# Among crystals of space group Pm-3m, a crystal with the wanted bulk modulus

Out of 11 crystals of space group Pm-3m, we want the one with a bulk modulus of 285 GPa within 8 GPa. The bulk modulus comes from PET-OMAD-S calculations in UPET 0.3.1, done candidate by candidate. For each candidate, the volume per atom is known from earlier calculations and is given in the following table.

| candidate | volume per atom (Å³) |
|---|---|
| Ba4Te3Se | 40.4 |
| Cu3AgBr4 | 19.6 |
| Zr3TaC4 | 12.2 |
| NaAg3Cl4 | 20.5 |
| Sr4Te3Se | 34.5 |
| ScPb3S4 | 23.7 |
| Li4IBr3 | 21.5 |
| HfV3C4 | 9.7 |
| Ca4Te3Se | 29.7 |
| CaPb3Te4 | 33.0 |
| Na8SO3 | 16.3 |

Among crystals of space group Pm-3m, a larger volume per atom mostly goes with a lower bulk modulus, according to earlier results. This tells us where to look first. For Cu3AgBr4, the first candidate, the bulk modulus is 66 GPa. Below target, so we go to HfV3C4, whose volume per atom is smaller at 9.7 Å³. Result: 281 GPa. This is within the tolerance, so the search ends with this crystal after two runs.